I ask at which biaxial strain in the (010) plane the mean nearest-neighbour distance of CdHg3O4 (Pm) reaches 2.082 Å, within 0.001 Å, and answer this with optB86b-vdW calculations in VASP 6.6.1. I could only run calculations at -2, -1, 0, +1 and +2 %, so the answer is restricted to these settings.

The initial run at +2 % gives a value of 2.104 Å. At this point my result was too high. It is known that stretching a crystal usually moves its atoms apart, so the next setting I chose was +1 %, and it yielded 2.100 Å. The change was in the right direction yet too small. I move further, to 0 %, and obtain 2.094 Å. A linear estimate from the last two points gives about -2.0 %. I therefore run at -2 %, the nearest available setting, and get 2.082 Å. The result agrees with 2.082 Å within the tolerance, which concluded the search. In total I made four runs.